# Finding the share of Ge replaced by As at which Si3Ge4Sn (Pmm2) reaches a given lattice parameter b

For Si3Ge4Sn (Pmm2), the lattice parameter b depends on the share of Ge replaced by As. Using PBE in CP2K, we search for the share of Ge replaced by As that gives 8.176 Å, within 0.010 Å. Consider only 0, 6.25, 12.5 and 25 %, since runs at any other setting are not possible here.

At 0 %, the calculation yields 8.149 Å.

The first value is too low, and it was obtained at an end of the range. Only one direction is left. Setting 6.25 % gives 8.182 Å. With 8.182 Å at 6.25 %, the search is complete after two runs.